# Finding the strain along [010] under uniaxial stress that gives Pt3Ge2 (Cmcm) a chosen transverse strain

We want the transverse strain of Pt3Ge2 (Cmcm) to come to -0.963 %, give or take 0.100 %, by changing the strain along [010] under uniaxial stress. Each run is a calculation with SevenNet-0 in SevenNet 0.13.0. Only the following settings are available for runs: -2.4, -1.2, +1.2 and +2.4 %.

The first run, at -1.2 %, gives 0.495 %.

Here a crystal that is stretched in one direction usually shrinks across it. With the value so far too high, that places the next run at +2.4 %, and the result there is -0.984 %. That is within the tolerance, and the search is complete.